The goal: among 13 crystals of space group R-3m, find a formation energy of −0.55 eV/atom. Within 0.06 eV/atom is fine. The formation energy comes from PBE, run in the unnamed plane-wave code, candidate by candidate.

Here is what earlier calculations give for the mean nearest-neighbour distance of each candidate.

```
candidate   mean nearest-neighbour distance (Å)
LaTaP2Cl2                                2.6080
CuAg3I4                                  3.0062
FeNi4Pt2                                 2.5498
Y2ScInN4                                 2.3642
LiIn2Ag2                                 2.8518
K4ZnP2                                   2.8500
LaY4N5                                   2.4825
AlAgTe2                                  2.8889
AlInTe2                                  2.9824
LaTaP2Br2                                2.6739
TiNbAl2Co4                               2.5358
LaTaP2F2                                 2.4357
Al6As                                    2.5005
```

We look at earlier results for crystals of space group R-3m. Those with a larger mean nearest-neighbour distance mostly show a higher formation energy. So we choose with that in mind. First candidate: LaTaP2F2. Result: −1.41 eV/atom. The value is too low, so we move to a larger mean nearest-neighbour distance. We take K4ZnP2 (2.8500 Å) and get −0.42 eV/atom. Too high. So next we want a smaller mean nearest-neighbour distance. That's LaTaP2Br2, at 2.6739 Å. It gives −0.53 eV/atom. That is within the tolerance of the target. So we have found it, after three runs.